We determine the share of Al replaced by Pb at which AlIr (CsCl type) attains a density of states near the Fermi level of 0.372 states/eV per atom to within 0.009 states/eV per atom, using PBEsol in the unnamed code. The accessible settings are restricted to 0, 3.12, 6.25 and 12.5 %.

A first calculation at 3.12 % returns 0.426 states/eV per atom. With the result above the target and only one point available, a run at 0 % tests the direction. It returns 0.375 states/eV per atom. This value falls inside the tolerance, which concludes the search.